The target is a surface energy of 0.908 J/m² for CoNiSi2 (P2_1), with a tolerance of 0.001 J/m². The thickness of a film with (001) faces is varied between runs, each calculated with SevenNet-0 in SevenNet 0.13.0. At settings other than 4.5, 8.9, 13.4 and 17.9 Å, no runs could be done.

A first run is made at 8.9 Å. It gives 0.930 J/m². The value lies above the target. To establish the direction of change, a further run is made at 13.4 Å, which yields 0.910 J/m².

Since the result moved toward the target without reaching it, the next run is made further on, at 17.9 Å. It yields 0.907 J/m². The deviation from the target is now within the tolerance, and the search is concluded.

The runs are summarized below in the order in which they were performed.

```
thickness (Å)  surface energy (J/m²)
8.9                            0.930
13.4                           0.910
17.9                           0.907
```